Search among crystals that contain magnesium for a chosen band gap

PBEsol calculations in SIESTA are used to find, among 11 crystals that contain magnesium, one with a band gap of 0.4 eV. A result within 0.1 eV counts as a match. Candidates are calculated one by one. Earlier calculations give the formation energy of each candidate. They are listed below.

| candidate | formation energy (eV/atom) |
|---|---|
| Ca3Mg3N4 (P2/m) | -0.952 |
| MgZn3Si4N8 (P1) | -1.171 |
| Mg2SiGeO6 (Cm) | -2.489 |
| SrMg2FeH8 (P-3m1) | -0.529 |
| MgWN2 (P6_3/mmc) | -1.261 |
| MgCuAg (Imma) | -0.081 |
| CaMgAl4O8 (F-43m) | -3.042 |
| MgPt2W (P4/mmm) | -0.501 |
| MgAg3C (Pm-3m) | 0.529 |
| MgHg3O4 (Cmmm) | -1.206 |
| MgZnCdHgTe4 (Aem2) | -0.381 |

Earlier results for crystals that contain magnesium show that a higher formation energy mostly goes with a smaller band gap. This guides the choice of candidates. The first candidate is Mg2SiGeO6. Its band gap comes out at 3.1 eV. This is too high. A crystal with a higher formation energy is next: Ca3Mg3N4, with -0.952 eV/atom. It gives 0.4 eV. This crystal is the one sought. The search ends.